The question is at which pressure the change in volume per atom of Zn3CdSe2S2 (P3m1) equals -7.7 %, to within 0.3 %. It is answered by Stillinger-Weber calculations carried out in LAMMPS 22 Jul 2025. Runs are available only at the following settings: 2, 4, 6 and 8 GPa.

At 4 GPa, the calculated value is -4.8 %.

The value is too high, and the direction of change is not yet known. A second run at 2 GPa gives -2.5 %.

The last two results, joined by a straight line, put the target near 6.5 GPa. The run is made at 6 GPa, the closest available setting, and gives -6.7 %.

Moving further in the same direction, to 8 GPa, gives -8.4 %.

Since the target of -7.7 % lies between the results for the adjacent settings 6 GPa and 8 GPa, and neither is within the tolerance, the search stops here. Best result: 8 GPa, with -8.4 %. The straight line joining both results crosses the target at roughly 7.2 GPa.